## Solution: choosing among crystals that contain molybdenum by elastic constant C12

The task is to find, among 10 crystals that contain molybdenum, a crystal whose elastic constant C12 is 109 GPa to within 4 GPa. The elastic constant C12 is computed with PBE in the unnamed code, one crystal after another.

From earlier calculations we have the following values of volume per atom for the candidates.

```
candidate  structure  volume per atom (Å³)
CsLiMoO4       F-43m                 22.10
Co6MoSi6      P6/mmm                 11.64
TiMo2N3        P-3m1                  9.94
MoO3          P6/mmm                 15.21
NbMoN2         P-3m1                 10.47
NbMoN2          P3m1                 10.50
TiMn2Mo      Heusler                 13.16
TiAg2MoO6     P4/mmm                 11.98
Sr2MgMoO6      Fm-3m                 12.65
NbWMo2       Heusler                 16.34
```

What we know from crystals that contain molybdenum is that a larger volume per atom tends to come with a lower elastic constant C12. The choice of candidates follows from this.

Starting with NbMoN2 (P3m1), we find an elastic constant C12 of 185 GPa. The value exceeds the target, so MoO3, with a larger volume per atom of 15.21 Å³, comes next and gives 79 GPa. A straight line through the last two results puts the target at a volume per atom of about 13.88 Å³. Of the crystals left, TiMn2Mo comes nearest (13.16 Å³), and it gives 121 GPa. After three runs, we can close the search without a hit. The results and the guiding rule place the wanted volume per atom between 13.16 Å³ and 15.21 Å³, and no remaining candidate lies there. The nearest value we found belongs to TiMn2Mo, with 121 GPa.